### Longitudinal speed of sound across crystals of three elements: search for a target value

The task was to identify, among 13 crystals of three elements, a crystal with a longitudinal speed of sound of 5.3 km/s ± 0.1 km/s. I calculated candidates one by one using CHGNet 0.3.0 in the chgnet package. The mean nearest-neighbour distance of each candidate is known from earlier calculations and is listed below.

| candidate | mean nearest-neighbour distance (Å) |
|---|---|
| MgBe2As2 (P-3m1) | 2.3635 |
| Fe3AsO7 (R3m) | 1.8309 |
| Mg5CoO6 (P3m1) | 1.9985 |
| TaWO5 (Amm2) | 1.9334 |
| GaInAs2 (P-4m2) | 2.5516 |
| KNaH2 (P4/mmm) | 2.6539 |
| In2MoO6 (P4_2/mnm) | 1.9942 |
| BaMoO3 (cubic perovskite) | 2.2497 |
| TiWO5 (Pmn2_1) | 1.8453 |
| Al2CuO4 (spinel) | 1.9340 |
| Y3InN4 (Cmmm) | 2.4315 |
| BaSnO3 (cubic perovskite) | 2.2673 |
| ZnTeO4 (P2/c) | 1.9460 |

For crystals of three elements, earlier results show that a larger mean nearest-neighbour distance mostly goes with a lower longitudinal speed of sound, and I choose the next candidate on that basis. My first calculation was for GaInAs2. It gave 3.2 km/s. The result is below the target. Next came In2MoO6, with a smaller mean nearest-neighbour distance of 1.9942 Å, which gave 5.5 km/s. From a straight line through the last two results, the target lies at a mean nearest-neighbour distance of about 2.0427 Å. The run for Mg5CoO6, the nearest remaining candidate at 1.9985 Å, gave 6.8 km/s. Against the rule of thumb, Mg5CoO6 moved away from the target. Since the mean nearest-neighbour distance does not decide everything, I carried on. To bring the value down, I picked MgBe2As2, with a larger mean nearest-neighbour distance (2.3635 Å), and got 5.1 km/s. The two latest results, joined by a straight line, point to a mean nearest-neighbour distance of roughly 2.3206 Å. I chose BaSnO3, whose mean nearest-neighbour distance of 2.2673 Å is closest, and got 5.3 km/s. This crystal is the one I was looking for.